## Controlling the lattice parameter b of La2YTaO7 (Cmmm) through the pressure

Calculations with SCAN in VASP 6.6.1 were used to establish the pressure at which La2YTaO7 (Cmmm) attained a lattice parameter b of 10.76 Å, with a tolerance of 0.01 Å. The grid of settings comprised 0, 2.5, 5, 7.5 and 10 GPa only.

The first run, at 7.5 GPa, gave 10.81 Å. The value obtained so far was too high. Since pressure usually shortens the lattice parameters, the next run used 10 GPa, which gave 10.76 Å. This was within the tolerance, and the search ended.